At which biaxial strain in the (0001) plane does the volume per atom of HfNb4C5 (R-3m) come to 11.45 Å³, within 0.03 Å³? This is answered with MACE-MPA-0 in MACE 0.3.16. The calculations cover only the settings -1.2, 0, +1.2 and +2.4 %.

A first run is made at 0 %. The result is 11.61 Å³. So far the value is too high. It is known that stretching a crystal usually gives it more volume. The search therefore moves to −1.2 %, which gives 11.44 Å³. This meets the target of 11.45 Å³ within the tolerance. The search is complete. Interpolating between the runs gives about −1.13 % for exactly 11.45 Å³.